### Screening crystals of space group Cmm2 for a target longitudinal speed of sound

Which of 11 crystals of space group Cmm2 has a longitudinal speed of sound of 3.639 km/s, within 0.100 km/s? We calculate the longitudinal speed of sound for one candidate at a time with r2SCAN in the unnamed plane-wave code. The following table lists the volume per atom for each candidate, taken from earlier calculations.

```
candidate,volume per atom (Å³)
BeCd3Se2S2,23.7
BaZrAg2Te4,35.2
Mg2TaSb3O12,11.3
GaIn3Sb2P2,28.7
TiTaW2,16.6
Mg2Bi3SbO12,12.3
Ga2In2SbP3,25.0
MgCd3Se2S2,26.4
HfSiGeSnO8,10.4
TaNbW2,16.8
Zn2Cd3Hg3Se8,27.4
```

The search draws on earlier results for crystals of space group Cmm2, which show that a larger volume per atom mostly comes with a lower longitudinal speed of sound.

A calculation on BeCd3Se2S2 opens the search and returns 4.300 km/s.

The result lies above the target. We move to a larger volume per atom and take Zn2Cd3Hg3Se8 (27.4 Å³), which yields 3.462 km/s.

We next calculate MgCd3Se2S2, whose volume per atom of 26.4 Å³ lies nearest to the estimate of about 26.6 Å³ from a straight line through the last two results. It gives 4.109 km/s.

This concludes the search with no crystal found. The data collected so far, together with the rule that steers the search, require volume per atom between 26.4 Å³ and 27.4 Å³ for a crystal at 3.639 km/s. None of the remaining candidates meets this condition. The closest case is that of Zn2Cd3Hg3Se8, at 3.462 km/s, and the search stops after three runs.